Our question is which of 10 crystals of two elements has a Drude plasma energy equal to 2.81 eV, within a tolerance of 0.20 eV. We answer it by calculating one candidate at a time, with r2SCAN in the unnamed plane-wave code. It should be mentioned that the crystal structures were taken from an earlier relaxation with PBEsol.

Before we begin, it is helpful to see the Fermi velocity of each candidate. The values in the table come from earlier calculations.

| candidate | mean Fermi velocity (×10⁵ m/s) |
|---|---|
| CuS (NiAs type) | 4.689 |
| RbO2 (I4/mmm) | 1.061 |
| RbSe2 (I4/mmm) | 2.905 |
| LaZn (CsCl type) | 4.519 |
| ZnAu (CsCl type) | 15.910 |
| Ni3Si (Cu3Au type) | 1.718 |
| PtTe (WC type) | 5.388 |
| Li3Si (Cu3Au type) | 6.834 |
| RbS2 (I4/mmm) | 2.566 |
| LaSe (rock salt) | 7.256 |

Among crystals of two elements, a higher Fermi velocity has mostly gone together with a higher Drude plasma energy in earlier results. This helps us decide which candidate to try next.

1. A first calculation is made for CuS. The result is 5.74 eV.
2. Because this is too high, the next run is for RbO2, a crystal with a lower Fermi velocity (1.061 ×10⁵ m/s). It yields 2.09 eV.
3. If we draw a straight line through the last two results, we expect the target near a Fermi velocity of 1.777 ×10⁵ m/s. The closest remaining crystal is Ni3Si (1.718 ×10⁵ m/s), which yields 1.98 eV.
4. The value for Ni3Si lies further from the target than before, so the Fermi velocity cannot be the only consideration. We nevertheless continue with the search. We are below the target, so we look for a higher Fermi velocity. The choice falls on RbSe2, with 2.905 ×10⁵ m/s, which gives 2.88 eV.

With this result we have found the crystal we were looking for, and no further candidates need to be examined.